This search looked among 10 crystals that contain cobalt for one with a net spin moment per atom outside the frozen 4f shells of 0.07 μB, within 0.01 μB. Candidates were calculated one after another using PBE in VASP 6.6.1.

Values of the volume per atom were available from earlier calculations for all candidates. They are collected in the table below.

<table>
<tr><th>candidate</th><th>structure</th><th>volume per atom (Å³)</th></tr>
<tr><td>Tm2Co2Sn</td><td>Pbam</td><td>19.2</td></tr>
<tr><td>PrCoP2</td><td>Cmce</td><td>17.8</td></tr>
<tr><td>TbGa2In2Co</td><td>Cmcm</td><td>20.1</td></tr>
<tr><td>SmCo4Sb6</td><td>I-42m</td><td>20.4</td></tr>
<tr><td>Dy2CdCo2</td><td>Pbam</td><td>19.8</td></tr>
<tr><td>PrCoP4</td><td>Pbam</td><td>19.0</td></tr>
<tr><td>TmCoP</td><td>Pnma</td><td>15.3</td></tr>
<tr><td>SmFeCo3B</td><td>P6/mmm</td><td>12.8</td></tr>
<tr><td>NdTm2Ga6Co9</td><td>P6/mmm</td><td>14.9</td></tr>
<tr><td>Er6GaCo2</td><td>Immm</td><td>23.4</td></tr>
</table>

Candidates were chosen using a trend seen in earlier results for crystals that contain cobalt, where a larger volume per atom mostly came with a smaller net spin moment per atom outside the frozen 4f shells. The first calculation, for TbGa2In2Co, gave a net spin moment per atom outside the frozen 4f shells of 0.00 μB. Being too low, this pointed to a crystal with a smaller volume per atom. The choice was PrCoP4, with 19.0 Å³, and it gave 0.00 μB. Since the value was too low, PrCoP2 was calculated next, as its volume per atom of 17.8 Å³ was smaller. The result was 0.06 μB. This crystal satisfied the target within the tolerance, and no further candidates were checked.